The question addressed here is which of 14 crystals of four elements reaches a longitudinal speed of sound of 3.567 km/s, with a tolerance of 0.200 km/s. It is answered by calculating the longitudinal speed of sound with PET-OMAD-S in UPET, candidate by candidate.

The table below shows the volume per atom of each candidate, as obtained in earlier calculations.

| candidate | structure | volume per atom (Å³) |
|---|---|---|
| AlGa2In2Sb5 | C222 | 30.987 |
| SrCa2BiN | P4/mmm | 24.413 |
| TiNbMo2Si8 | Pm | 13.880 |
| Al6AsPN4 | P3m1 | 13.384 |
| Al2Ga4Sb3P3 | P3m1 | 24.293 |
| Ti2TaC2N | P-3m1 | 10.053 |
| HgSn2Pb3Te6 | C2/m | 31.492 |
| La2Cu2SnPb | P-6m2 | 24.102 |
| Al2Ga2Sb3As | Pm | 27.185 |
| ZrHf3CN3 | Amm2 | 11.687 |
| K4CdAsP | R3m | 36.204 |
| Hf2SiGeS2 | P-4m2 | 16.549 |
| SrHfSb2Te2 | P4mm | 27.494 |
| Al5InSb5As | Cm | 28.794 |

Previous results for crystals of four elements suggest that the longitudinal speed of sound is mostly lower when the volume per atom is larger, and the candidates are chosen accordingly.

The first candidate is Hf2SiGeS2, whose longitudinal speed of sound comes out as 5.261 km/s.

That is too high, so the next candidate has a larger volume per atom: SrCa2BiN, at 24.413 Å³. It gives 4.597 km/s.

Too high, so AlGa2In2Sb5 is tried next, with a larger volume per atom of 30.987 Å³. Its result is 3.731 km/s.

This is close enough to the target of 3.567 km/s, and the search concludes with this crystal after three runs.